This search asks which of 12 crystals that contain calcium reaches a volume per atom of 22.961 Å³, with a tolerance of 0.900 Å³. The calculations use r2SCAN in GPAW 26.7.0 and treat the candidates one by one. We already know the mean atomic mass for all candidates, and it is listed below.

| candidate | mean atomic mass (u) |
|---|---|
| CaAuAs (P6_3/mmc) | 104 |
| CaHg (CsCl type) | 120 |
| CaHfPb2O6 (P4mm) | 73 |
| CaSe (rock salt) | 60 |
| CaMgSe2 (P4/mmm) | 56 |
| CaCuP (P6_3/mmc) | 45 |
| CaSnB2O6 (R-3) | 28 |
| Ca2TeSe (R3m) | 72 |
| CaTiAl2O6 (P4/mmm) | 24 |
| Ca4SbAs (I4mm) | 59 |
| Ca2AsI (P3m1) | 70 |
| CaMgS2 (P4/mmm) | 32 |

To choose among the candidates, we rely on earlier results for crystals that contain calcium. In those, a higher mean atomic mass has mostly been accompanied by a larger volume per atom.

We begin with CaCuP, whose volume per atom comes out as 18.457 Å³. To bring the value up toward the target, we pick a crystal with a higher mean atomic mass, namely Ca4SbAs with 59 u. It yields 29.584 Å³. Estimate by straight line: mean atomic mass ≈ 51 u. Next CaMgSe2 (56 u): 23.607 Å³. Since this result falls within the tolerance, we have found the crystal that matches 22.961 Å³, after three runs.